For 14 crystals of space group Cmmm, the question is which one has a Debye temperature of 484.1 K, give or take 10.0 K. The Debye temperature of each candidate is calculated in turn with PET-OMat-S in UPET 0.3.1. From earlier calculations, the candidates have the following values of the volume per atom.

```
candidate    volume per atom (Å³)
MnFe2Ni9                    11.11
Fe7Ni                       11.41
CaAg2Pt3                    19.70
TaNb                        18.29
Fe2NiW2                     12.75
AlCo2Mo                     12.54
Mn3Co2PtGe6                 15.25
Zr2InCdNi                   19.99
HfTi2CrN4                    9.92
CaAgPt4                     19.59
NiIr2RuSi8                  15.00
MnFe7                       11.32
Al6CoRh5                    13.22
MnFe14Co                    11.39
```

Within crystals of space group Cmmm, earlier results point to a lower Debye temperature for those with a larger volume per atom, in most cases. This serves as a guide in the search.

The first candidate is TaNb, and its Debye temperature comes out as 172.6 K. Too low. The search turns to HfTi2CrN4, whose volume per atom of 9.92 Å³ is smaller, and finds 648.5 K. A linear estimate from the last two results gives a volume per atom of about 12.81 Å³. With 12.75 Å³, Fe2NiW2 is the closest of the remaining crystals, and it yields 359.0 K. The last two results, joined by a straight line, point to a volume per atom near 11.53 Å³. Next is Fe7Ni, whose volume per atom of 11.41 Å³ is the closest remaining. The result is 409.1 K. The result falls short of the target. Moving to a smaller volume per atom, the next candidate is MnFe2Ni9 (11.11 Å³), which gives 488.7 K. This crystal is the one that was looked for, found after five runs.